A minimum direct gap of 1.020 eV, within 0.050 eV, is the target of this search among 17 films that contain arsenic. For each candidate, the minimum direct gap is obtained from a separate PBE calculation in GPAW. Earlier calculations provide the mean nearest-neighbour distance for each candidate. These values are collected below.

| candidate | crystal structure | film | mean nearest-neighbour distance (Å) |
|---|---|---|---|
| HgAs2O6(11-20) | P-31m | 9.9 Å | 1.8626 |
| AlGa2SbAs2(11-20) | P3m1 | 8.3 Å | 2.5103 |
| Ga5Sb2As3(010) | Cm | 8.4 Å | 2.5215 |
| Ga2BAs3(100) | Imm2 | 3.8 Å | 2.1673 |
| Na3AsS4(001) | P-42_1c | 10.8 Å | 2.4568 |
| GaInSbAs(11-20) | P3m1 | 6.5 Å | 2.5996 |
| LiMgAs(110) | half-Heusler | 8.8 Å | 2.6276 |
| Ga2InSbAs2(11-20) | P3m1 | 6.4 Å | 2.5543 |
| GaInAs2(010) | Cm | 4.2 Å | 2.4956 |
| Al2GaAs3(100) | Imm2 | 4.1 Å | 2.4229 |
| BaCd2As2(10-11) | P-3m1 | 7.1 Å | 2.8148 |
| Li3As(11-20) | P6/mmm | 6.8 Å | 2.4255 |
| Mg2As2O7(110) | C2/m | 15.5 Å | 1.7756 |
| In3As2P(11-20) | P3m1 | 8.6 Å | 2.6040 |
| ZnGeAsP(11-20) | R3m | 4.0 Å | 2.3367 |
| Ga2InBiAs2(11-20) | P3m1 | 6.4 Å | 2.5971 |
| AlGa2As3(11-20) | P3m1 | 10.2 Å | 2.4745 |

In earlier results for films that contain arsenic, the minimum direct gap is mostly smaller when the mean nearest-neighbour distance is larger. The selection of candidates is based on this.

The search starts with GaInSbAs(11-20), which gives 0.886 eV. The last result falls short of the target. A candidate with a smaller mean nearest-neighbour distance is therefore calculated: Ga2InSbAs2(11-20) (2.5543 Å), which yields 0.604 eV. The calculation of Ga2InSbAs2(11-20) does not follow the rule of thumb, as the result moved away from the target. Other factors besides the mean nearest-neighbour distance are thus involved, and the search continues. A smaller mean nearest-neighbour distance is sought in the next candidate because the last result lies below the target. This leads to Al2GaAs3(100), with 2.4229 Å, which gives 1.923 eV. A linear estimate from the last two results places the target near a mean nearest-neighbour distance of 2.5129 Å. The closest remaining candidate is AlGa2SbAs2(11-20), at 2.5103 Å, which yields 1.237 eV. Drawing a straight line through the last two points, the target should sit near a mean nearest-neighbour distance of 2.5379 Å. Ga5Sb2As3(010) is nearest among those left, with 2.5215 Å, and comes out at 1.011 eV. This crystal is therefore accepted as the one looked for, and the search is concluded.